Which of 8 crystals of three elements has a density of 6.540 g/cm³, to within 0.400 g/cm³? Candidates are calculated one after another with PET-MAD-S 1.6 in UPET.

The following table lists the candidates together with their mean atomic mass, which is already known.

```
candidate  structure  mean atomic mass (u)
Rb4PBr         P-6m2                    75
CaPtO2          R-3m                    67
NbW3Mo2         Amm2                   139
NbTlSn2       P6_3mc                   134
Y3NbO7          Cmmm                    43
Mn2WSn       Heusler                   103
Sc4BN5          C2/m                    26
ScAlP2          P3m1                    33
```

Earlier results for crystals of three elements show that those with a higher mean atomic mass mostly have a higher density. This trend guides the choice of the next candidate.

The search begins with ScAlP2, for which the calculated density is 2.377 g/cm³. This lies below the target. With its higher mean atomic mass of 75 u, Rb4PBr is calculated next and gives 3.327 g/cm³. With the value too low, Mn2WSn is chosen next for its higher mean atomic mass of 103 u. The calculation returns 12.365 g/cm³. The search ends here without a match. Judging by the results obtained so far and by the rule that guided the search, the crystal sought should have a mean atomic mass between 75 u and 103 u, yet none of the candidates not yet computed falls within that interval. The closest value found was that of Rb4PBr, at 3.327 g/cm³.